### Minimum direct gap of WO3 (ReO3 type) as a function of biaxial strain in the (001) plane

The task is to locate the biaxial strain in the (001) plane for which the minimum direct gap of WO3 (ReO3 type) equals 1.653 eV, with a tolerance of 0.010 eV. All runs use PBEsol in CP2K 2026.2. Because the runs were restricted to 0, +1, +2 and +3 %, intermediate settings are not considered here.

The first run, at 0 %, gives 1.720 eV. Because the opening run at the extreme end of the range already produced a value above the target, the search could move in one direction only. At +2 % the result was 1.539 eV. From a straight line through the latest two points, the target is expected at about +0.7 %. The next run therefore uses +1 %, the closest available setting, and yields 1.648 eV. With 1.648 eV at +1 %, the target of 1.653 eV is met, and three runs were needed.